Maximum zone-centre phonon frequency without LO shift across a set of crystals of the Cu3Au type

Which of 10 crystals of the Cu3Au type has a maximum zone-centre phonon frequency without LO shift of 181.35 cm⁻¹, within 6.00 cm⁻¹? The maximum zone-centre phonon frequency without LO shift is calculated with PBE in GPAW, one candidate at a time.

For all candidates, the mean atomic mass is known in advance:

| candidate | mean atomic mass (u) |
|---|---|
| Ag3Sn | 110.58 |
| Cu3Pd | 74.26 |
| Nb3Si | 76.70 |
| Ti3Sn | 65.58 |
| NiAg3 | 95.58 |
| HfAg3 | 125.53 |
| CrIr3 | 157.16 |
| ZnAg3 | 97.25 |
| AuSn3 | 138.28 |
| CrAl3 | 33.24 |

For crystals of the Cu3Au type, earlier results indicate that the maximum zone-centre phonon frequency without LO shift is mostly lower where the mean atomic mass is higher. The choice of candidates follows this. The search begins with Ti3Sn. Its maximum zone-centre phonon frequency without LO shift is 238.27 cm⁻¹. This is too high, so a crystal with a higher mean atomic mass is next: NiAg3, with a mean atomic mass of 95.58 u. It gives 183.29 cm⁻¹. This result lies within the tolerance, so this crystal is the one looked for.